Finding the biaxial strain in the (010) plane that gives Cs2PdI2F4 (C2/m) a chosen minimum direct gap

At what biaxial strain in the (010) plane does the minimum direct gap of Cs2PdI2F4 (C2/m) reach 1.531 eV, within 0.010 eV? We answer this with calculations using HSE06@PBE in GPAW 26.7.0. The crystal structures used here had been relaxed beforehand with PBE. Only the following settings are available for runs: -1.2, 0, +1.2 and +2.4 %.

The run at 0 % comes first and gives 1.350 eV. The value is below the target. With only one run we do not yet know the direction, so we try +2.4 % and obtain 1.538 eV. The value falls within the tolerance, so no further runs are needed. In all, the search took two runs. If we interpolate between the runs, we find that 1.531 eV itself would be reached near +2.31 %.